Crystals of space group Pmc2_1 that contain germanium with a chosen lattice parameter a

Among 11 crystals of space group Pmc2_1 that contain germanium, one is wanted with a lattice parameter a of 3.635 Å, give or take 0.020 Å. The lattice parameter a comes from r2SCAN calculations in VASP, run for one candidate at a time.

To guide the choice, the mean atomic mass is known for all candidates:

```json
[
  {"candidate": "NiPdGe2", "mean atomic mass (u)": 78},
  {"candidate": "Pt2SiGe", "mean atomic mass (u)": 123},
  {"candidate": "Ni2SiGe", "mean atomic mass (u)": 55},
  {"candidate": "Rh2SiGe", "mean atomic mass (u)": 77},
  {"candidate": "Pd2SiGe", "mean atomic mass (u)": 78},
  {"candidate": "PdIrGe2", "mean atomic mass (u)": 111},
  {"candidate": "Pt4Si3Ge", "mean atomic mass (u)": 117},
  {"candidate": "Ti2SiGe", "mean atomic mass (u)": 49},
  {"candidate": "YTaGe2", "mean atomic mass (u)": 104},
  {"candidate": "PdPtSiGe", "mean atomic mass (u)": 101},
  {"candidate": "HgGeH2O4", "mean atomic mass (u)": 42}
]
```

For crystals of space group Pmc2_1 that contain germanium, earlier results point to a simple pattern: the mean atomic mass and the lattice parameter a tend to rise together. A higher mean atomic mass mostly means a larger lattice parameter a, and the choice follows from that. The search starts with Pt2SiGe, which gives 3.661 Å. Since the result is above the target, a crystal with a lower mean atomic mass comes next. Pt4Si3Ge, at 117 u, gives 3.623 Å. The answer is Pt4Si3Ge, at 3.623 Å. It took two runs to get there.